Finding the thickness of a film with (100) faces that gives HfNi2Si2 (I4/mmm) the wanted surface energy

Here we search for the thickness of a film with (100) faces at which the surface energy of HfNi2Si2 (I4/mmm) equals 2.085 J/m² to within 0.006 J/m², using PET-OMat-S in UPET. The workflow supports runs at 3.7, 5.6, 7.4 and 9.3 Å and at no other settings.

We start at 9.3 Å, which gives 2.102 J/m². A first run at the outermost setting gave a value that was too high. The only way to go from there is toward the other end, so we tried 7.4 Å next and got 2.100 J/m². The last step went the right way but not far enough, so we go further, to 5.6 Å. That gives 2.085 J/m². This meets the target of 2.085 J/m² within the tolerance, so no further runs are needed.